We determine the strain along [0001] under uniaxial stress for which the density of Hf3TiW8 (R3m) comes to 15.69 g/cm³, within 0.01 g/cm³, by a sequence of calculations with PET-OMat-S in UPET. At settings other than -1.6, -0.8, 0, +0.8 and +1.6 %, no runs could be done.

The first run, at 0 %, gives 15.64 g/cm³.

The current result is too low, and stretching a crystal usually lowers its density. This fixes the side on which the next setting is chosen. At -0.8 % the calculation gives 15.69 g/cm³.

The result therefore agrees with the target of 15.69 g/cm³ within the tolerance, and no further run is needed.